This section searches 10 crystals of space group I-42m that contain oxygen for one with a band gap of 1.130 eV to within 0.070 eV, calculating the band gap of each candidate in turn with PBEsol in ABINIT.

The formation energy of each candidate, known from earlier calculations, is listed below.

```
candidate   formation energy (eV/atom)
KLaTi2O6                       −3.1251
HfTiSn2O8                      −2.4665
Rb2KVO8                        −1.3491
Rb2KTaO8                       −1.4737
Ba6SiGeO10                     −2.7493
SrCaTi2O6                      −3.2560
Rb2KNbO8                       −1.4398
ZrHf2TiO8                      −3.4533
BaSrZr2O6                      −3.3660
HfTiGe2O8                      −2.3745
```

Earlier results for crystals of space group I-42m that contain oxygen show that those with a higher formation energy mostly have a smaller band gap. This guides the choice of candidates.

1. ZrHf2TiO8 is taken first. Result: 3.392 eV.
2. The result is too high. Rb2KVO8, with a higher formation energy of −1.3491 eV/atom, follows and gives 1.127 eV.

This is within the tolerance of the target, so this crystal is the one sought.